Problem: for ScHf5 (P-62m), which thickness of a film with (10-10) faces brings the density of states near the Fermi level to 1.37 states/eV per atom within 0.03 states/eV per atom? Each trial is a PBEsol calculation in VASP. The available settings are limited to 4.8, 9.5, 14.3 and 19.1 Å.

Run 1, at 14.3 Å, gives 0.82 states/eV per atom. This is too low, and one run cannot show which way to go, so a second run is made at 9.5 Å. It gives 0.94 states/eV per atom. The last step went the right way but not far enough, so the next run is at 4.8 Å, further on. It gives 1.36 states/eV per atom. Close enough to 1.37 states/eV per atom, within the tolerance. Done.

The complete sequence of runs is given in the table that follows.

```
thickness (Å),DOS within 0.2 eV of the Fermi level (states/eV per atom)
14.3,0.82
9.5,0.94
4.8,1.36
```